# Searching among crystals that contain carbon for a given density

The target is a density of 4.1 g/cm³, within 0.4 g/cm³, among 12 crystals that contain carbon. Each candidate is calculated separately with PBEsol in the unnamed code.

The mean atomic mass of each candidate is already known:

```
candidate          mean atomic mass (u)
Ta2W3CN4 (I4/mmm)                  98.1
GeSn2C (P3m1)                      80.5
WGeC2 (P-4m2)                      70.1
TaWSi2C4 (P3m1)                    58.6
CaBiCN (R3m)                       68.8
Ta2VCN2 (Amm2)                     75.5
Ti3InC (Pm-3m)                     54.1
Y2C3N6 (C2/m)                      27.1
Si6Ge5C (P31m)                     45.3
CdHgC2N4 (R-3m)                    49.1
WMoC (R3m)                         97.3
CuBC4N4 (P-43m)                    17.8
```

Earlier results for crystals that contain carbon show that those with a higher mean atomic mass mostly have a higher density. This guides the choice. The first candidate is CaBiCN, with a density of 4.9 g/cm³. This is above the target. A candidate with a lower mean atomic mass should help, and TaWSi2C4 has one, at 58.6 u. Its result is 8.2 g/cm³. Moving to TaWSi2C4 took the result away from the target, so the mean atomic mass is only a rough guide. The search goes on. To bring the result down, the search picks a crystal with a lower mean atomic mass: Y2C3N6 (27.1 u). It gives 3.6 g/cm³. Too low. Moving to a higher mean atomic mass, the next candidate is Si6Ge5C (45.3 u), which yields 4.0 g/cm³. This is the crystal that was looked for, and the search ends.